Finding the biaxial strain in the (001) plane that gives Ti2SiGe (Pmmm) the wanted mean nearest-neighbour distance

I ran PBEsol in VASP to find the biaxial strain in the (001) plane at which Ti2SiGe (Pmmm) reaches a mean nearest-neighbour distance of 2.5758 Å. The tolerance was 0.0020 Å. I can only run it at -1.5, -1, -0.5 and 0 %.

The first run, at 0 %, gives 2.6156 Å.

The current value is too high. The relevant fact here is that stretching a crystal usually moves its atoms apart. Following it, the next setting is -1 %. That run gives 2.5892 Å.

Drawing a straight line through the last two points puts the target near -1.51 %. The nearest setting I can use is -1.5 %. It gives 2.5761 Å.

That is close enough to the target of 2.5758 Å, and I stopped there.